At which biaxial strain in the (0001) plane does AlGaIn2O6 (P-6m2) attain a mean nearest-neighbour distance of 1.9592 Å, within a tolerance of 0.0010 Å? Calculations with MACE-MPA-0 in MACE are used to answer this. Calculations are available only at the following settings: -4.5, -3, -1.5 and 0 %.

The first run, at -1.5 %, gives 1.9775 Å.

The present value is too high. As stretching a crystal usually moves its atoms apart, the appropriate next setting is -3 %. The calculation at this setting gives 1.9687 Å.

The straight line through the two latest results crosses the target at about -4.6 %. Accordingly, the next run is made at -4.5 %, the closest available setting. It gives 1.9597 Å.

This result is within the tolerance, and the search ends after three runs.